Control of the density of Mg3Zn2O5 (R-3m) by way of the share of Zn replaced by Cd

This search looks for the share of Zn replaced by Cd at which the density of Mg3Zn2O5 (R-3m) equals 5.2 g/cm³, with a tolerance of 0.1 g/cm³. The calculations are done with PBE in VASP. Runs can be performed at 0, 25, 50, 75 and 100 % and at no other settings.

Starting at 100 %, the calculation returns 5.6 g/cm³. A value too high at the extreme setting leaves settings on one side only. Of these, 75 % comes next. Its result is 5.4 g/cm³.

A straight line through the last two runs reaches the target at about 50 %. The nearest available setting is 50 %, which gives 5.2 g/cm³. With the target at 5.2 g/cm³, the result falls within the tolerance. The search therefore stops.